# Tuning the band gap of GaAlN2 (P3m1) through the biaxial strain in the (11-20) plane

We want to know the biaxial strain in the (11-20) plane for which the band gap of GaAlN2 (P3m1) comes to 4.31 eV within 0.03 eV. Calculations with HSE06@PBE, carried out in GPAW, will tell us. The crystal structures used here had been relaxed beforehand with PBEsol. You are limited to the settings -1, 0, +1 and +2 %, and no runs can be made at values in between.

The first calculation, at 0 %, yields 4.22 eV.

The value lies below the target. Since one run does not show the direction, we try −1 % next, which gives 4.31 eV. That is close enough to the target of 4.31 eV, and the search stops after two runs.